## Finding the biaxial strain in the (0001) plane that gives ZrHfTeSe3 (P3m1) a target mean nearest-neighbour distance

To find the biaxial strain in the (0001) plane that brings the mean nearest-neighbour distance of ZrHfTeSe3 (P3m1) to 2.7189 Å (within 0.0005 Å), I ran a series of rev-vdW-DF2 calculations in VASP. Keep in mind that I can only compute at -1.5, -1, -0.5 and 0 %.

First I tried -1 %. That gives 2.7127 Å. So far the value is too low. We know that stretching a crystal usually moves its atoms apart, so the next setting I tried was 0 %. It gave 2.7190 Å. Since this is within the tolerance, I ended the search here.